**Which of the crystals of three elements has the wanted Fermi velocity**

This entry searches 9 crystals of three elements for one whose Fermi velocity is 5.766 ×10⁵ m/s to within 0.200 ×10⁵ m/s. Candidates are calculated one after another with BLYP, using Quantum ESPRESSO. The crystal structures used here had been relaxed beforehand with PBE. The following table lists the candidates with the mean atomic mass of each, taken as known.

| candidate | structure | mean atomic mass (u) |
|---|---|---|
| TiAl2Co | P3m1 | 40 |
| W2CO | P-6m2 | 99 |
| TiAl2Ag | P3m1 | 52 |
| MgRuN2 | R3m | 38 |
| Cd2SbI | R-3m | 118 |
| CuAg2Sn | P3m1 | 99 |
| V2CO | P-6m2 | 32 |
| Cd2AsI | R-3m | 107 |
| TiAl2Ni | P3m1 | 40 |

Earlier results for crystals of three elements point to a tendency for the Fermi velocity to be higher when the mean atomic mass is higher, and the search makes use of this.

1. The search opens with W2CO, for which the result is 5.344 ×10⁵ m/s.
2. Since the result lies below the target, the next candidate should have a higher mean atomic mass. The crystal Cd2AsI, with 107 u, gives 5.659 ×10⁵ m/s.

This result lies within the tolerance, and the crystal is the one sought.